Finding the pressure that gives ScAlO3 (R32) a chosen volume per atom

The task here is to find the pressure that brings the volume per atom of ScAlO3 (R32) to 9.716 Å³, with a tolerance of 0.020 Å³. The answer comes from calculations with PBEsol using VASP 6.6.1. Calculations are available only at the following settings: 0, 2, 4 and 8 GPa.

At 2 GPa, the first calculation gives 9.967 Å³. The value so far is too high. Since pressure lowers the volume per atom, the next setting should lie on the side this indicates, so we try 4 GPa. It gives 9.877 Å³. If we draw a straight line through the last two results, it meets the target near 7.6 GPa. We run at 8 GPa, the closest setting available, and obtain 9.710 Å³. So the answer is 8 GPa, where the value is 9.710 Å³. The search needed three runs.